Here the question is which of 11 crystals of space group Amm2 that contain oxygen has a band gap of 3.14 eV, within 0.10 eV. To answer it, I calculate the band gap with PBE in the unnamed code, one crystal at a time. For each candidate, the formation energy is known from earlier calculations and is given here.

\begin{tabular}{lr}
\hline
candidate & formation energy (eV/atom) \\
\hline
SrY4PbO8 & -3.0300 \\
SrHf2PbO6 & -2.8981 \\
Ba2Sr2RuMoO8 & -2.3197 \\
CsLaZrHfO6 & -3.1349 \\
VWO5 & -2.1517 \\
TaNb2BiO10 & -2.1219 \\
Mg2ZnGeO4 & -1.7616 \\
Hf3SnO8 & -2.9171 \\
TaNb2VO10 & -2.5559 \\
SrPbBi4O8 & -1.3303 \\
NbMoO5 & -2.2560 \\
\hline
\end{tabular}

Earlier results for crystals of space group Amm2 that contain oxygen show that those with a higher formation energy mostly have a smaller band gap. I use this to guide my choice. For Mg2ZnGeO4, the first crystal I calculate, the result is 1.33 eV. The result lies below the target. Next I take Ba2Sr2RuMoO8, with a lower formation energy of -2.3197 eV/atom, and obtain 0.18 eV. For Ba2Sr2RuMoO8 the result went against the rule of thumb and away from the target. This tells me that more than the formation energy matters, and I go on with the search. To bring the value up, I go to a crystal with a lower formation energy: CsLaZrHfO6 (-3.1349 eV/atom). It gives 3.15 eV. This crystal meets the requirement, so no further candidates need to be checked.